The aim here is to find the pressure that gives Zn (hcp) a volume per atom of 13.53 Å³, within 0.09 Å³. All runs use PBEsol, in VASP 6.6.1. Values can be obtained at 0, 4, 8 and 12 GPa, but not in between.

A first run is made at 0 GPa. The result is 14.38 Å³. The result so far is too high. Since pressure lowers the volume per atom, the next setting is 8 GPa. It gives 13.25 Å³. The runs at 0 GPa and 8 GPa lie on either side of the target. The next one is at 4 GPa, between them. The result is 13.72 Å³. Neither 4 GPa nor 8 GPa reaches 13.53 Å³ within the tolerance, though the target lies between their results. These two settings are neighbours, so no setting fits. Of the two, 4 GPa is closer, with 13.72 Å³. A straight line through both results meets the target near 5.6 GPa.